**Search over pressure for a chosen density of Hf2TiO6 (I4/mmm)**

Which pressure gives Hf2TiO6 (I4/mmm) a density of 9.403 g/cm³, within 0.020 g/cm³? Each run is a PBEsol calculation in VASP. Only the settings 0, 4, 8 and 12 GPa are open for runs.

Starting at 0 GPa, the result is 9.149 g/cm³. Current value: too low. It is known that pressure raises the density. This points to 4 GPa as the next setting, and it gives 9.282 g/cm³. Drawing a straight line through the last two results gives about 7.6 GPa. 8 GPa is the nearest setting and yields 9.410 g/cm³. This meets the target within the tolerance, and no further runs are needed.

The runs described so far, in the order they were made:

```
pressure (GPa)  density (g/cm³)
0                         9.149
4                         9.282
8                         9.410
```